The question is which biaxial strain in the (0001) plane gives CaMg14Nb (P-6m2) a density of 2.185 g/cm³, within 0.006 g/cm³. It is answered by calculations with PBEsol, carried out in VASP. Calculations are available only at the following settings: -1.6, -0.8, 0, +0.8 and +1.6 %.

The first setting tried is 0 %, and the value there is 2.167 g/cm³. As the result to date is too low, and because stretching a crystal usually lowers its density, the search moves to -1.6 %. This gives 2.223 g/cm³. A straight line through the last two runs reaches the target at about -0.51 %. The nearest available setting is -0.8 %, which gives 2.195 g/cm³. No setting meets the tolerance. The neighbouring settings -0.8 % and 0 % give results on either side of the target of 2.185 g/cm³, but neither is close enough. The nearer is -0.8 %, at 2.195 g/cm³, and linear interpolation between the two places the target at about -0.51 %.